Matching a target maximum atomic spin moment within a set of crystals of space group C2/m

Among 8 crystals of space group C2/m, one with a maximum atomic spin moment of 2.191 μB, within 0.020 μB, is to be found. Candidates are calculated one at a time with HSE06 in VASP 6.6.1. Values of volume per atom from earlier calculations are given for each candidate in the table below.

\begin{tabular}{lr}
\hline
candidate & volume per atom (Å³) \\
\hline
MgVO2 & 9.607 \\
Ca2LaRuO6 & 13.823 \\
Ca2ScRuO6 & 11.911 \\
MgVS2 & 16.898 \\
Ca2YRuO6 & 12.843 \\
MgVSe2 & 19.674 \\
Ca2LuRuO6 & 12.639 \\
Sr2ScRuO6 & 12.622 \\
\hline
\end{tabular}

The choice was guided by earlier results for crystals of space group C2/m: where the volume per atom is larger, the maximum atomic spin moment is mostly larger as well.

1. First candidate: Ca2LaRuO6. Result: 2.232 μB.
2. Since the last value exceeds the target, a candidate with a smaller volume per atom is chosen. Ca2LuRuO6 (12.639 Å³) gives 2.211 μB.

This crystal meets the target. The search was completed in two runs.